**Finding a crystal with a given mean nearest-neighbour distance among crystals of space group I4/mmm**

The task is to find, among 14 crystals of space group I4/mmm, a crystal with a mean nearest-neighbour distance of 2.94 Å. The tolerance is 0.02 Å. The calculations use r2SCAN+rVV10 in VASP 6.6.1, one candidate at a time.

The mean atomic mass of all candidates is already available. It is listed below.

| candidate | mean atomic mass (u) |
|---|---|
| LiI | 67 |
| Hf2Pd | 154 |
| Al2Cu | 39 |
| TaW2 | 183 |
| HfAl3 | 65 |
| VAl3 | 33 |
| Zr2CS2 | 52 |
| ZnSn4S5 | 70 |
| MgSc2O4 | 25 |
| TaAl3 | 65 |
| Sc2SeO2 | 40 |
| Hf2Au | 185 |
| NbAl3 | 43 |
| TaPd3 | 125 |

Among crystals of space group I4/mmm, a higher mean atomic mass mostly goes with a larger mean nearest-neighbour distance. Earlier results show this. We use it to choose the next candidate.

The first candidate is TaW2. Its mean nearest-neighbour distance comes out at 2.74 Å. This is below the target. A higher mean atomic mass should help. Hf2Au has a mean atomic mass of 185 u, and its result is 2.95 Å. This value is close enough to 2.94 Å. The search is complete after two runs.